**Adjusting share of Pt replaced by Cu to reach a target lattice parameter a in Cd2Pt (antifluorite)**

Calculations with PET-OMAD-S in UPET are used to find at which share of Pt replaced by Cu the lattice parameter a of Cd2Pt (antifluorite) equals 6.282 Å, within 0.008 Å. Calculations are available only at 0, 25, 50, 75 and 100 %.

Starting at 50 %, the result is 6.257 Å. The result lies below the target. Since one run cannot show the direction, a second one is made at 75 %. It yields 6.214 Å. A straight line through the last two runs reaches the target at about 35 %. The nearest available setting is 25 %, which gives 6.296 Å. The search ends without a match. Between 25 % and 50 %, two adjacent settings, the result crosses the target of 6.282 Å, although neither comes within the tolerance. Of the two, 25 % comes closest with 6.296 Å. Interpolating linearly gives a setting of about 34 %.